Calculations with CHGNet 0.3.0 in the chgnet package are used to determine the biaxial strain in the (010) plane at which Fe2CoPt2Ir3 (Pmm2) reaches a volume per atom of 13.51 Å³, allowing a deviation of 0.01 Å³. Calculations are available only at -3, -2, -1 and 0 %, so the answer can be given only in terms of these settings.

The first setting tried is 0 %, which gives 13.59 Å³. The present value is too high. Given that stretching a crystal usually gives it more volume, the appropriate step is towards −2 %, and the run at that setting returned 13.44 Å³. Drawing a straight line through the two most recent runs places the target at roughly −1.1 %, so the next run is made at the nearest available setting, −1 %, and gives 13.51 Å³. The result is thus within the tolerance, which concludes the search after three runs.